Dependence of the minimum direct gap of Sn2SeS (Pmn2_1) on biaxial strain in the (010) plane

The biaxial strain in the (010) plane required for the minimum direct gap of Sn2SeS (Pmn2_1) to reach 0.62 eV, within a tolerance of 0.01 eV, is located by a series of LDA runs in FLEUR MaX-R8.1. Prior to these calculations, all structures were relaxed with rev-vdW-DF2. No settings other than -2, -1, 0, +1 and +2 % were available for the calculations.

An initial run at 0 % yields 0.78 eV. As this value lies above the target and the direction of change is not yet known, a second run is performed at -2 %, giving 0.62 eV. The result falls within the tolerance, and the search was terminated at this point.